## Tuning the volume per atom of YNbCoAu (Amm2) by pressure

At which pressure does the volume per atom of YNbCoAu (Amm2) come to 16.91 Å³, within 0.07 Å³? I settle this with PBEsol calculations in CP2K 2026.2. I can run the calculations only at the following settings: 0, 3, 6 and 12 GPa.

Run 1 is at 3 GPa. It gives 17.88 Å³. The result so far is too high. Since pressure lowers the volume per atom, I move to 6 GPa, which gives 17.52 Å³. From a straight line through the last two results, I expect the target near 11.1 GPa. At 12 GPa, the nearest setting I can use, the result is 16.91 Å³. The result lies within the tolerance. I end the search after three runs.

All runs described so far are summarized below in the order in which I carried them out.

```
pressure (GPa),volume per atom (Å³)
3,17.88
6,17.52
12,16.91
```